### Strain along [001] under uniaxial stress required for a target density of Cu6SnSb (Pmm2)

Calculations with PBE+D3 in VASP determine the strain along [001] under uniaxial stress at which the density of Cu6SnSb (Pmm2) comes to 9.24 g/cm³, within 0.01 g/cm³. Calculations are available only at -1.5, 0, +1.5 and +3 %.

The first run, at 0 %, gives 9.19 g/cm³.

So far the value is too low, and stretching a crystal usually lowers its density. This points to -1.5 %, which gives 9.24 g/cm³. The result is within the tolerance, so the search stops here, after two runs.